Screening crystals of space group P3m1 for a particular maximum zone-centre phonon frequency without LO shift

Here, 12 crystals of space group P3m1 are candidates for a maximum zone-centre phonon frequency without LO shift of 317 cm⁻¹, with a tolerance of 20 cm⁻¹. Their maximum zone-centre phonon frequencies without LO shift are calculated singly with PBE, run in Quantum ESPRESSO, until one fits. For each candidate, the bulk modulus is already known from previous calculations:

```
candidate	bulk modulus (GPa)
Si5SnC6	192
MgHgO2	90
Al2InAsP2	69
ScAlIn2N4	139
AlB2PN2	204
HgSiPN	87
BeCdSeS	57
BaCd2SeC	49
Hg3SeS2	47
MgZnCdO3	103
ScGaInN3	186
In3As2P	52
```

In crystals of space group P3m1, as earlier calculations show, a higher bulk modulus mostly coincides with a higher maximum zone-centre phonon frequency without LO shift. The search takes this tendency as its guide. The first calculation, for ScAlIn2N4, yields 724 cm⁻¹. With the value above the target, BaCd2SeC is chosen for its lower bulk modulus of 49 GPa. Its result is 390 cm⁻¹. The result exceeds the target, and the search turns to a lower bulk modulus. The choice is Hg3SeS2, at 47 GPa, which yields 252 cm⁻¹. The results gathered so far, read alongside the guiding rule, place the bulk modulus of the sought crystal somewhere between 47 GPa and 49 GPa. No untested candidate sits within those bounds, and so the search ends here. The closest value came from Hg3SeS2, with 252 cm⁻¹.